# Ba2FePbO6 (Fm-3m): finding the pressure that gives the wanted maximum atomic spin moment

The question is at which pressure the maximum atomic spin moment of Ba2FePbO6 (Fm-3m) reaches 3.583 μB, within 0.004 μB. I answered it with calculations using HSE06 in the unnamed plane-wave code. For the structures themselves, a prior relaxation with r2SCAN was used. The available runs are at 0, 3, 6, 9 and 12 GPa, and computing at any other setting was not possible.

First try: 0 GPa, which gives 3.658 μB.

With the first run at the end of the range already too high, the search could only move one way. Running 3 GPa gave 3.640 μB.

Based on a straight line through the previous two runs, about 12.5 GPa should do it. Running at 12 GPa, the nearest option, gives 3.575 μB.

At 9 GPa, between 3 GPa and 12 GPa, where the target must lie, the result is 3.595 μB.

In the end no available setting works. The target, 3.583 μB, lies between the results of the neighbouring settings 9 GPa and 12 GPa, and both fall outside the tolerance. 12 GPa is closest, at 3.575 μB, and a straight-line estimate between the two puts the target near 10.8 GPa.